## Finding the strain along [010] under uniaxial stress that gives Sn4Se3S5 (Cm) a chosen volume per atom

This section looks for the strain along [010] under uniaxial stress that gives Sn4Se3S5 (Cm) a volume per atom of 23.601 Å³, allowing a tolerance of 0.030 Å³. The calculations were carried out with PBE+D3(BJ) in VASP. Because the available runs cover just -3, -1.5, 0, +1.5 and +3 %, the question can only be answered to the resolution of these settings.

Starting at −1.5 % gives a value of 23.513 Å³.

It is known that stretching a crystal usually gives it more volume. As the result up to this point was too low, this pointed towards 0 %, which gave 23.662 Å³.

The search found no setting within the tolerance. The results for −1.5 % and 0 %, which are neighbours, lie on either side of the target of 23.601 Å³. Of these, 0 % is closer, with 23.662 Å³. By linear interpolation, the target would be reached at about −0.6 %.